## Searching crystals of space group I-42m for a target effective electron mass

We ask which of 14 crystals of space group I-42m has an effective electron mass of 0.119 mₑ, within 0.020 mₑ. We compute the effective electron mass for one candidate at a time with PBE in VASP 6.6.1. For each candidate, the band gap is known from previous calculations. These values are shown below.

```
candidate,band gap (eV)
LiZn2InSe4,1.360
ZnAg2GeS4,0.492
Hf3SnO8,3.571
Al4As3P,1.403
CaSn2PbO6,1.433
BaSrZr2O6,3.476
Si7Sn,0.469
Hf2InAgO6,0.918
Ba4HCl4F3,4.340
Y2ZnSe4,1.468
BaCaZr2O6,3.656
BaSrHf2O6,3.850
Ag3PS4,0.938
Al8Bi2SbAs5,0.438
```

Previous results on crystals of space group I-42m indicate that the effective electron mass is mostly larger where the band gap is larger. The search relies on this trend.

The first candidate is Hf2InAgO6. Its effective electron mass comes out as 0.286 mₑ.

This exceeds the target. The next candidate has a smaller band gap. We choose Al8Bi2SbAs5, with 0.438 eV, which yields 0.065 mₑ.

Fitting a straight line to the last two results gives a band gap of about 0.555 eV. Of the candidates left, ZnAg2GeS4 lies closest with 0.492 eV. The calculation returns 0.118 mₑ.

The search is complete after three runs, as this crystal meets the target within the tolerance.